The task is to identify which of 12 crystals with the hcp structure has a Young's modulus of 507.2 GPa within 20.0 GPa. Candidates are calculated one after another with r2SCAN, using the unnamed code. For each candidate, the mean nearest-neighbour distance has been obtained in earlier calculations. These values are collected in the table below.

| candidate | mean nearest-neighbour distance (Å) |
|---|---|
| Ru | 2.6424 |
| Be | 2.2084 |
| Mg | 3.1495 |
| Zr | 3.1900 |
| Re | 2.7428 |
| Na | 3.7577 |
| Tc | 2.7016 |
| Os | 2.6763 |
| Ag | 2.8855 |
| Fe | 2.3813 |
| Al | 2.8081 |
| Lu | 3.3956 |

The choice of the next candidate was guided by earlier results for crystals with the hcp structure, according to which the Young's modulus mostly falls as the mean nearest-neighbour distance rises. Starting with Tc, a value of 376.6 GPa is obtained. As the value falls short of the target, a candidate with a smaller mean nearest-neighbour distance is chosen, namely Fe (2.3813 Å), which yields 501.7 GPa. As this value lies within the tolerance of the target, the search among the crystals was concluded with this candidate.